# Band gap across a set of crystals that contain tin

Using HSE06 in the unnamed code, the band gap of 14 crystals that contain tin is calculated one candidate at a time until one lies within 0.2 eV of 1.3 eV. Before these calculations, all structures had been relaxed with LDA.

The mean atomic mass of each candidate is already known and is listed below.

```json
[
  {"candidate": "Sn2SeS3 (R-3m)", "mean atomic mass (u)": 69},
  {"candidate": "TiSnSO2 (Pmm2)", "mean atomic mass (u)": 46},
  {"candidate": "TiSnSeO2 (Pmm2)", "mean atomic mass (u)": 56},
  {"candidate": "SrCaTiSnO6 (Pmm2)", "mean atomic mass (u)": 39},
  {"candidate": "SrCaTi4Sn2O12 (I4/mmm)", "mean atomic mass (u)": 37},
  {"candidate": "SrCaHf4Sn2O12 (I4/mmm)", "mean atomic mass (u)": 64},
  {"candidate": "ZnSn5Se6 (Cmm2)", "mean atomic mass (u)": 94},
  {"candidate": "Sr2HfSnO6 (I4/m)", "mean atomic mass (u)": 57},
  {"candidate": "Ti3SnC4 (P-43m)", "mean atomic mass (u)": 39},
  {"candidate": "MgSnN2 (R3m)", "mean atomic mass (u)": 43},
  {"candidate": "Si2Ge3Sn (P3m1)", "mean atomic mass (u)": 65},
  {"candidate": "SnSiO4 (P-6m2)", "mean atomic mass (u)": 35},
  {"candidate": "GeSnSeS3 (C2/m)", "mean atomic mass (u)": 61},
  {"candidate": "CdSn5Se6 (Cmm2)", "mean atomic mass (u)": 98}
]
```

For crystals that contain tin, earlier results indicate that the band gap is mostly smaller where the mean atomic mass is higher. The choice of candidates follows this.

Starting with Sr2HfSnO6, the result is 6.3 eV. The value is too high, so we turn to CdSn5Se6, whose mean atomic mass is higher at 98 u. Its result is 0.0 eV. From a straight line through the two latest results, the target corresponds to a mean atomic mass of roughly 90 u. Among the remaining crystals, ZnSn5Se6 (94 u) is closest. Its result is 0.0 eV. The result falls short of the target. The next candidate therefore has a lower mean atomic mass: Sn2SeS3 (69 u), which gives 1.4 eV. This crystal meets the target of 1.3 eV within the tolerance, and the search stops.